At which pressure does the mean nearest-neighbour distance of ZrTiS4 (P-4m2) reach 2.390 Å, within 0.003 Å? Calculations with LDA in GPAW 26.7.0 answer this. Runs are possible only at 0, 4, 8, 12 and 16 GPa.

First run: 0 GPa, giving 2.453 Å. The value so far is too high. Since pressure usually brings the atoms closer together, the next run moves to 4 GPa, which gives 2.436 Å. By a linear estimate, the target lies at about 14.8 GPa. Running at the nearest setting, 16 GPa, yields 2.390 Å. This falls within the tolerance, so the search for 2.390 Å ends with three runs.